The aim here is to find the pressure at which the lattice parameter a of ZnSiN2 (P-6m2) reaches 3.1348 Å, to within 0.0009 Å. This was done with calculations using LDA in CP2K. In practice, runs were possible at the following settings and no others: 0, 1.5, 3 and 6 GPa.

At 0 GPa, the first calculation gives 3.1393 Å. It is known that pressure usually shortens the lattice parameters. As the result up to this point was too high, this pointed towards 1.5 GPa, which gave 3.1347 Å. This lies close enough to the target of 3.1348 Å, and the search was therefore stopped after two runs. An interpolation between the runs suggests that exactly 3.1348 Å corresponds to about 1.47 GPa.